We search 11 crystals of space group P4/mmm that contain palladium for a degree of spin polarisation near the Fermi level of 36 % within 2 %, calculating each candidate separately with PBEsol in FLEUR. A prior relaxation with PBE provides the crystal structures for these calculations.

Each candidate comes with a known mean atomic mass, listed below.

| candidate | mean atomic mass (u) |
|---|---|
| MnFePd6 | 93.7 |
| Fe3Co2Pd | 65.3 |
| NiPd | 82.6 |
| FeAuPd6 | 111.4 |
| MnPd | 80.7 |
| Fe2Co2NiPd | 65.8 |
| Mn2ZnPd | 70.4 |
| Fe2PdRh | 80.3 |
| Fe2PdIr | 102.6 |
| Fe5Co4Pd | 62.1 |
| Fe2PdPt | 103.3 |

In earlier results, crystals of space group P4/mmm that contain palladium whose mean atomic mass is higher mostly show a degree of spin polarisation near the Fermi level that is lower. The choice of candidates relies on this. The search begins with Fe2Co2NiPd, which gives 68 %. That is too high, so the next candidate has a higher mean atomic mass: MnFePd6, at 93.7 u. It gives 11 %. The last two results, joined by a straight line, point to a mean atomic mass of about 81.5 u. Of the candidates left, MnPd lies closest with 80.7 u. It gives 37 %. This crystal meets the target, and the search ends.